The target was a band gap of 2.393 eV, with a tolerance of 0.100 eV, and the candidates were 9 crystals that contain hafnium. Each run used vdW-DF-cx in VASP 6.6.1 and covered a single candidate. Before these calculations, the crystal structures had been relaxed with PBE.

The known mean atomic mass of each candidate is given below.

| candidate | structure | mean atomic mass (u) |
|---|---|---|
| Zr2HfTiO8 | P-1 | 44.7 |
| Hf4AlN3 | P6_3/mmc | 97.9 |
| ZrHfO4 | P2_1/c | 55.6 |
| ZrHf3N4 | Imm2 | 85.3 |
| Zr2HfTiO8 | P-42m | 44.7 |
| Zr3HfSi2Ge2 | Pm | 81.7 |
| HfVAlC | P-3m1 | 67.1 |
| HfSnO4 | I4_1/amd | 60.2 |
| Sr2ZrHfO6 | I4/m | 54.1 |

Earlier data on crystals that contain hafnium showed a higher mean atomic mass mostly paired with a smaller band gap. The next candidate was chosen with this in mind. The first candidate was ZrHf3N4, whose band gap came out as 0.000 eV. The value lay below the target, so the search moved to a lower mean atomic mass. For HfSnO4, with 60.2 u, the calculation gave 2.391 eV. The result was within the tolerance of the target, which identified this crystal as the one sought.